## Finding the pressure at which La2YTaO7 (Cmmm) reaches a target mean nearest-neighbour distance

The question is at which pressure the mean nearest-neighbour distance of La2YTaO7 (Cmmm) reaches 2.111 Å, within 0.002 Å. We answer it with SCAN calculations in VASP. Only 0, 2.5, 5, 7.5 and 10 GPa are possible settings for a run here.

We start at 7.5 GPa and get 2.118 Å.

The value so far is too high. Since pressure usually brings the atoms closer together, the next setting to try is 10 GPa, and it gives 2.111 Å. This is close enough to 2.111 Å, within the tolerance. The search ends after two runs.